Goal: among 10 crystals of space group P4_2/nmc, one with a mean nearest-neighbour distance of 1.875 Å, within 0.020 Å. The mean nearest-neighbour distance is calculated per candidate with PET-MAD-S 1.6+D3(BJ) in UPET 0.3.1.

For guidance we use the mean atomic mass, which is known for all candidates:

| candidate | mean atomic mass (u) |
|---|---|
| SnO2 | 50.24 |
| ZrS2 | 51.78 |
| SnS2 | 60.94 |
| HfO2 | 70.16 |
| SiS2 | 30.74 |
| ZrO2 | 41.07 |
| GeS2 | 45.58 |
| TiO2 | 26.62 |
| PbS2 | 90.44 |
| HgBr2 | 120.13 |

The search is guided by earlier results for crystals of space group P4_2/nmc: where the mean atomic mass is higher, the mean nearest-neighbour distance is mostly larger too.

Starting with GeS2, we get 2.235 Å. We need a lower value and therefore a lower mean atomic mass. The next candidate, TiO2 (26.62 u), yields 1.880 Å. This is the crystal the search was looking for.